The task: find, among 13 crystals that contain calcium, one with a volume per atom of 20.966 Å³, to within 0.700 Å³. Each candidate is calculated separately with PET-MAD-S 1.6 in UPET. We already have the mean atomic mass for all candidates. They are listed here.

```json
[
  {"candidate": "SrCa3Zn2As4", "structure": "Amm2", "mean atomic mass (u)": 63.8},
  {"candidate": "Ca4ZnO5", "structure": "I4/m", "mean atomic mass (u)": 30.6},
  {"candidate": "CaZnBiF", "structure": "P4/nmm", "mean atomic mass (u)": 83.4},
  {"candidate": "CaLiF3", "structure": "Cmcm", "mean atomic mass (u)": 20.8},
  {"candidate": "Ca2NF", "structure": "P-3m1", "mean atomic mass (u)": 28.3},
  {"candidate": "Ca2SeS", "structure": "R-3m", "mean atomic mass (u)": 47.8},
  {"candidate": "Ca2Ge", "structure": "antifluorite", "mean atomic mass (u)": 50.9},
  {"candidate": "CaMgCuS3", "structure": "P-62m", "mean atomic mass (u)": 37.4},
  {"candidate": "CsCaBr3", "structure": "cubic perovskite", "mean atomic mass (u)": 82.5},
  {"candidate": "CaIn", "structure": "CsCl type", "mean atomic mass (u)": 77.4},
  {"candidate": "Ca4ClF7", "structure": "Pm", "mean atomic mass (u)": 27.4},
  {"candidate": "Ca2OsH6", "structure": "Fm-3m", "mean atomic mass (u)": 30.7},
  {"candidate": "CaMg2As2", "structure": "P-3m1", "mean atomic mass (u)": 47.7}
]
```

Among crystals that contain calcium, earlier results link mean atomic mass and volume per atom: those with a higher mean atomic mass mostly have a larger volume per atom. This helps us pick.

The first candidate is Ca2Ge. Its volume per atom comes out at 30.881 Å³. The result is above the target. Next: a crystal with a lower mean atomic mass, namely CaLiF3 (20.8 u). Result: 12.623 Å³. From a straight line through the two most recent points, a mean atomic mass of about 34.6 u is expected to meet the target. Among those left, CaMgCuS3 (37.4 u) is nearest, and its result is 20.701 Å³. This is the crystal we wanted. It took three runs.